Exercise: find the thickness of a film with (001) faces for which the density of states near the Fermi level of Zr2HfCN2 (Immm) equals 0.315 states/eV per atom to within 0.005 states/eV per atom. We use PBE, as implemented in Quantum ESPRESSO. The allowed settings are 4.9, 9.8, 14.7 and 19.6 Å, and no others.

The first run is at 9.8 Å. It gives 0.404 states/eV per atom. That is too high. A single point does not show the trend. A run at 4.9 Å gives 0.406 states/eV per atom. That step was in the wrong direction. We turn around and run at 14.7 Å. It yields 0.348 states/eV per atom. The last step went the right way, but not far enough. We continue to 19.6 Å. This gives 0.314 states/eV per atom. This lies within the tolerance, so we are done.

The table that follows repeats each run described above. The runs are given in the order in which they were made.

```
thickness (Å)	DOS within 0.2 eV of the Fermi level (states/eV per atom)
9.8	0.404
4.9	0.406
14.7	0.348
19.6	0.314
```